The pressure is sought at which the maximum atomic spin moment of Co3Cu5 (P-6m2) comes to 1.623 μB, within 0.004 μB. The maximum atomic spin moment is calculated with PBE in the unnamed code. Runs can be made only at 0, 4, 8 and 12 GPa.

First run, at 12 GPa: 1.570 μB. The starting setting was at one end of the range, and it fell short. Hence only settings on the opposite side are left, and 4 GPa is tried next, giving 1.626 μB. The result lies within the tolerance around the target 1.623 μB. The search stops after two runs.